### Finding the pressure at which TaPbSe2 (P-6m2) reaches a target lattice parameter c

The question is at which pressure the lattice parameter c of TaPbSe2 (P-6m2) reaches 9.326 Å, within 0.008 Å. This can be answered with calculations using PET-MAD-S 1.6 in UPET 0.3.1. Only the following settings can be run: 0, 1, 2, 3 and 4 GPa.

At 1 GPa the result is 9.364 Å.

The value so far is too high. Since pressure usually shortens the lattice parameters, the next setting to try is 2 GPa, which gives 9.323 Å.

So 2 GPa does the job, giving 9.323 Å. That took two runs altogether.

For reference, interpolation between the runs puts exactly 9.326 Å at about 1.93 GPa.